### Shear modulus across crystals of space group P3m1 and the search for a target value

Among 10 crystals of space group P3m1, I looked for one with a shear modulus of 35.9 GPa to within 3.0 GPa. The calculations were done with SevenNet-0 in SevenNet, one candidate at a time. We already have the mean nearest-neighbour distance of each candidate from earlier calculations. I have listed them here:

| candidate | mean nearest-neighbour distance (Å) |
|---|---|
| Al2InB3N6 | 1.6741 |
| CoNiCu | 2.4965 |
| Ni3Si5Sb | 2.3422 |
| Al6Sb5As | 2.6347 |
| TiCo3Cu4 | 2.5011 |
| Si3Ge2Sn | 2.4579 |
| MgCdSeS | 2.5587 |
| Y3AlIn2N6 | 2.1518 |
| InAuPdSn | 2.7700 |
| Si3Sn2C5 | 1.9756 |

Earlier results for crystals of space group P3m1 show that those with a larger mean nearest-neighbour distance mostly have a lower shear modulus, so I used that to guide the choice.

The first calculation, for TiCo3Cu4, gave 30.9 GPa.

That is too low, so the next candidate has a smaller mean nearest-neighbour distance: Si3Ge2Sn, with 2.4579 Å. It gave 23.9 GPa.

With Si3Ge2Sn, the result went the wrong way, which shows that the mean nearest-neighbour distance doesn't decide everything. I continued the search. Since the result is below the target, I moved to a smaller mean nearest-neighbour distance and took Y3AlIn2N6 (2.1518 Å), which gave 35.9 GPa.

That matches the target of 35.9 GPa within the tolerance, so this is the crystal I was looking for. It took three runs to find it.